Which of these 9 crystals that contain cadmium has a reflectance at 589 nm of 26.43 %, within 1.00 %? We calculate the reflectance at 589 nm one candidate at a time with r2SCAN+rVV10 in VASP. Earlier calculations give the band gap of each candidate. The table below lists them.

```
candidate         structure  band gap (eV)
CdGeSe                 P3m1           0.00
CdHgS2               P4/mmm           0.00
KCdF3      cubic perovskite           3.73
CdS               rock salt           0.71
NaCdF3     cubic perovskite           3.15
RbCdF3     cubic perovskite           3.86
CdHg3S4               Pm-3m           0.00
Cd3HgS4               Pm-3m           0.00
CsCdF3     cubic perovskite           4.07
```

Among crystals that contain cadmium, a larger band gap has mostly gone with a lower reflectance at 589 nm in earlier results. That guides which candidate we try. For CdGeSe, the first candidate, the reflectance at 589 nm is 69.70 %. That is too high, so the next pick has a larger band gap: RbCdF3, at 3.86 eV. It gives 4.24 %. Since that is too low, we choose NaCdF3, with a smaller band gap of 3.15 eV, and obtain 3.10 %. Against the rule of thumb, NaCdF3 landed further from the target. The band gap clearly is not the whole story, so we keep going. Since that is too low, we choose CdS, with a smaller band gap of 0.71 eV, and obtain 26.15 %. That is close enough to 26.43 %. This crystal is the answer, and the search took four runs.